### Locating a specified Debye temperature among crystals of three elements

Candidates: 13 crystals of three elements. The Debye temperature of each is calculated in turn with HSEsol in the unnamed code until one reaches 397.7 K within 20.0 K.

For each candidate, mean nearest-neighbour distance is already available from earlier calculations:

| candidate | mean nearest-neighbour distance (Å) |
|---|---|
| Y3MgN (Pm-3m) | 2.62 |
| CrMoP2 (P-6m2) | 2.34 |
| WSiGe (I4mm) | 2.60 |
| Y3ZnN (Pm-3m) | 2.56 |
| Y3InO6 (R3) | 2.17 |
| ZrTaC2 (P-3m1) | 2.26 |
| InNiSn (half-Heusler) | 2.64 |
| InAuSn (half-Heusler) | 2.84 |
| SrNiBr6 (R-3m) | 2.45 |
| NiPd2Sn (P4/mmm) | 2.73 |
| CrMoP2 (P-3m1) | 2.33 |
| YInO3 (R3c) | 2.13 |
| Y3CdN (Pm-3m) | 2.59 |

Guide for crystals of three elements: a larger mean nearest-neighbour distance mostly means a lower Debye temperature, according to earlier results.

The first candidate is InNiSn, with a Debye temperature of 297.8 K. The last value is too low. Moving to a smaller mean nearest-neighbour distance, the next candidate is Y3CdN, with 2.59 Å. It gives 404.4 K. Y3CdN gives 404.4 K, which meets the target. Search complete.